# Tuning the volume per atom of GaInSb2 (P-4m2) through the biaxial strain in the (001) plane

Using UPET 0.3.1 and PET-OMAD-S+D3(BJ), we look for the biaxial strain in the (001) plane at which the calculated volume per atom of GaInSb2 (P-4m2) equals 30.108 Å³, allowing a deviation of 0.050 Å³. The set of possible settings is fixed: runs can be made at -2, -1, 0, +1 and +2 %, but not at any other value.

As a starting point we take −2 %, and the result is 29.816 Å³. Since the value is too low and stretching a crystal usually gives it more volume, there is no need to test settings on the other side. The next run, at −1 %, produces 30.082 Å³. The result is within the accepted tolerance, so we can stop.